**Crystals that contain tin: picking one by its effective hole mass**

Our task is to find, among 11 crystals that contain tin, a crystal with an effective hole mass of 2.42 mₑ, within 0.09 mₑ. Each candidate gets its own AM05 calculation in SIESTA 5.4.2. Here is the band gap for each candidate, taken from earlier calculations.

```
candidate   structure  band gap (eV)
Cd2GeSnO6          R3           0.56
SiGeSn2O8        Pmmm           0.47
Si2GeSnO8        Cmm2           1.89
CdSnPb2Se4        R3m           0.32
ZnCdSn2O6          R3           1.08
CsSnBr2Cl        Pmmm           1.86
SiGe2SnO8        P3m1           2.23
Si4GeSn        C222_1           0.42
Mg2GeSnO6          R3           2.21
HfSnO4           Cmmm           1.93
Si10Ge5Sn          P1           0.46
```

Among crystals that contain tin, a larger band gap mostly goes with a larger effective hole mass, judging by earlier results. That guides our choice here.

1. We start with CdSnPb2Se4, and its effective hole mass comes out at 0.19 mₑ.
2. That lands too low. We choose SiGe2SnO8, which has a larger band gap of 2.23 eV, and get 2.40 mₑ.

This crystal fits 2.42 mₑ, and the search ends here after two runs.